At what biaxial strain in the (001) plane does the density of InBP2 (P-4m2) reach 4.363 g/cm³, to within 0.006 g/cm³? This question is addressed here by calculations with SevenNet-0 in SevenNet 0.13.0. The set of settings at which calculations were possible is limited to 0, +1, +2 and +3 %.

The first calculation, at +2 %, gives 4.347 g/cm³.

The value obtained so far is too low. Since stretching a crystal usually lowers its density, the next run uses 0 %, which gives 4.412 g/cm³.

Since the results at 0 % and +2 % bracket the target, a run is made at +1 %, which lies between them. The value obtained is 4.378 g/cm³.

No available setting meets the target. The target of 4.363 g/cm³ lies between the results for the neighbouring settings +1 % and +2 %, yet neither result falls within the tolerance. The closer of the two is +1 %, with 4.378 g/cm³. Linear interpolation between them reaches the target at approximately +1.5 %.